**The elastic constant C44 of crystals of space group P3m1: a targeted search**

Which of 9 crystals of space group P3m1 has an elastic constant C44 of 47 GPa, within 1 GPa? The elastic constant C44 was calculated for one candidate at a time with PET-OMAD-S in UPET 0.3.1.

Earlier calculations provide the volume per atom for every candidate, as given in the following table.

| candidate | volume per atom (Å³) |
|---|---|
| Si3Ge3SnC | 19.75 |
| Al2In2Sb3P | 29.35 |
| Zn3HgTe4 | 29.61 |
| Ga2SbP | 24.05 |
| Si3GeC2 | 12.98 |
| Al2GaAs2N | 18.24 |
| Pb2SeS | 33.25 |
| CaZn2BiAs | 23.44 |
| Zn3HgTe2S2 | 24.84 |

In earlier results for crystals of space group P3m1, crystals with a larger volume per atom have mostly shown a lower elastic constant C44. This observation is used to choose among the candidates. A first calculation on CaZn2BiAs yields 7 GPa. The value lies below the target. Al2GaAs2N, whose volume per atom is smaller at 18.24 Å³, is therefore calculated next and gives 35 GPa. As the result falls short of the target, the search moves to a smaller volume per atom. The next candidate, Si3GeC2 (12.98 Å³), yields 47 GPa. Since the value is within the tolerance, this crystal is identified as the one sought, and no further candidates need to be examined.